### Strain along [010] under uniaxial stress needed for a chosen mean nearest-neighbour distance in TiW4 (C2/m)

We look for the strain along [010] under uniaxial stress at which TiW4 (C2/m) has a mean nearest-neighbour distance of 2.702 Å, within 0.002 Å. The runs use PET-OMat-S in UPET 0.3.1. The available settings are -2.25, -1.5, -0.75 and 0 %. No other settings can be run.

A first calculation at 0 % returns 2.733 Å. Because stretching a crystal usually moves its atoms apart, a result that is too high calls for a move toward −1.5 %. That run gives 2.713 Å. A straight line through the last two points gives about −2.33 %. The nearest available setting is −2.25 %. It yields 2.702 Å. This lies within the tolerance of the target. The search took three runs.

The table below lists all runs in the order they were made.

```json
[
  {"strain (%)": 0, "mean nearest-neighbour distance (Å)": 2.733},
  {"strain (%)": -1.5, "mean nearest-neighbour distance (Å)": 2.713},
  {"strain (%)": -2.25, "mean nearest-neighbour distance (Å)": 2.702}
]
```